**Finding the biaxial strain in the (001) plane that gives Mg4VN4 (P-43m) a target density**

At what biaxial strain in the (001) plane does the density of Mg4VN4 (P-43m) reach 3.00 g/cm³, within 0.01 g/cm³? We answer this with MACE-MPA-0 calculations in MACE 0.3.16. The settings open to us are limited to -2.4, -1.2, 0, +1.2 and +2.4 %.

We started at 0 %, which gives 3.06 g/cm³.

Because stretching a crystal usually lowers its density, a result that is too high calls for a move towards +2.4 %. That run gives 2.96 g/cm³.

A straight line through the last two runs reaches the target at about +1.4 %. The nearest available setting is +1.2 %, which gives 3.01 g/cm³.

That meets the tolerance, and the search finishes after three runs.